Question: which of 12 crystals of space group Pm-3m reaches a Young's modulus of 55.6 GPa, to within 9.0 GPa? Candidates are run one after another with SevenNet-l3i5 in SevenNet 0.13.0.

Earlier calculations have already provided the mean nearest-neighbour distance for all candidates. They are:

```json
[
  {"candidate": "Ca3BiN", "mean nearest-neighbour distance (Å)": 2.6626},
  {"candidate": "Y4PTe3", "mean nearest-neighbour distance (Å)": 3.0304},
  {"candidate": "Ho3ScN4", "mean nearest-neighbour distance (Å)": 2.4017},
  {"candidate": "TiIn3N4", "mean nearest-neighbour distance (Å)": 2.2953},
  {"candidate": "Sr3MgO", "mean nearest-neighbour distance (Å)": 2.9108},
  {"candidate": "Sc3InC", "mean nearest-neighbour distance (Å)": 2.4676},
  {"candidate": "ZnCu3O4", "mean nearest-neighbour distance (Å)": 2.1283},
  {"candidate": "Zr3HfC4", "mean nearest-neighbour distance (Å)": 2.3529},
  {"candidate": "NdNi3C", "mean nearest-neighbour distance (Å)": 2.1713},
  {"candidate": "SnPb3Te4", "mean nearest-neighbour distance (Å)": 3.2662},
  {"candidate": "VMn3N", "mean nearest-neighbour distance (Å)": 2.0058},
  {"candidate": "Ca3SnO", "mean nearest-neighbour distance (Å)": 2.6259}
]
```

For crystals of space group Pm-3m, earlier results point to a rule: a larger mean nearest-neighbour distance usually means a lower Young's modulus. That guides the choice of candidates.

The first candidate is Ho3ScN4, with a Young's modulus of 286.1 GPa. That is too high, so next comes a crystal with a larger mean nearest-neighbour distance: SnPb3Te4, at 3.2662 Å. It gives 55.0 GPa. That fits, so the search stops with this crystal.